The density of Zn2Cd2Te3Se (R3m) is to be brought to 5.590 g/cm³, within 0.010 g/cm³, by choosing the biaxial strain in the (0001) plane. PBE calculations in SIESTA 5.4.2 are used. Runs can be made at -3.6, -2.4, -1.2 and 0 % only.

A first calculation at 0 % yields 5.502 g/cm³. The result so far was too low. Since stretching a crystal usually lowers its density, the next run used −2.4 %. It gave 5.671 g/cm³. The last two runs define a straight line. It meets the target at about −1.2 %. The next run is at −1.2 %, the nearest setting. The result is 5.585 g/cm³. This is within the tolerance, and the search ended.